# Adjusting strain along [001] under uniaxial stress to set the transverse strain of HfAl3 (I4/mmm)

The aim was a transverse strain of -0.20 % for HfAl3 (I4/mmm), with a tolerance of 0.05 %, reached by varying the strain along [001] under uniaxial stress. All runs were done in UPET at the PET-OMat-S level. Runs were available for -2, -1, +1 and +2 %, and only for these.

The first run, at -2 %, gave 0.56 %. The result up to this point was too high, and a crystal that is stretched in one direction usually shrinks across it. The search accordingly moved to +1 %, where the value was -0.22 %. This was within the tolerance, and the search ended after two runs. Interpolation between the runs put exactly -0.20 % at about +0.92 %.